### Searching films that contain nickel for a chosen maximum atomic spin moment

This search goes through 11 films that contain nickel to find one with a maximum atomic spin moment of 1.8 μB, within 0.1 μB. The maximum atomic spin moment is calculated with PBEsol in VASP 6.6.1, one candidate at a time. One detail to keep in mind is that the crystal structures were relaxed with PBE before these calculations were made.

Since the density of states near the Fermi level of each candidate was calculated earlier, we can list it right away:

| candidate | crystal structure | film | DOS within 0.2 eV of the Fermi level (states/eV per atom) |
|---|---|---|---|
| CoNiRu(11-20) | P3m1 | 3.9 Å | 1.687 |
| FeCoNi2Si4(110) | – | 9 Å, Fe at the surface | 0.731 |
| BeFeNi2(110) | P4/mmm | 7.2 Å | 0.777 |
| NiRh2(001) | – | 12 Å, Ni at the surface | 1.687 |
| Fe3CoNi(0001) | – | 8 Å, Ni at the surface | 0.887 |
| MnNi2Ge(110) | Heusler | 8.2 Å | 0.669 |
| MnNiSb(110) | half-Heusler | 10.4 Å | 0.370 |
| NiPd(11-20) | R-3m | 8.1 Å | 1.769 |
| MnNi2Ge2(001) | Cmcm | 14.9 Å | 0.580 |
| Fe2Ni(10-10) | P-3m1 | 3.5 Å | 1.238 |
| Ni3Pt(111) | – | 8 Å, Pt at the surface | 1.751 |

Here a trend helps: among films that contain nickel, a higher density of states near the Fermi level mostly goes with a smaller maximum atomic spin moment, according to earlier results. This guides which candidate to try next. Starting with Fe3CoNi(0001), the calculation yields 2.8 μB. Because the result is too high, we choose Fe2Ni(10-10), whose density of states near the Fermi level of 1.238 states/eV per atom is higher. Its result is 2.9 μB. The result for Fe2Ni(10-10) moved away from the target, against the rule of thumb. So density of states near the Fermi level is not all that counts, and the search continues. Because the result is too high, we choose CoNiRu(11-20), whose density of states near the Fermi level of 1.687 states/eV per atom is higher. Its result is 1.8 μB. Here we have found the crystal we wanted, after three runs.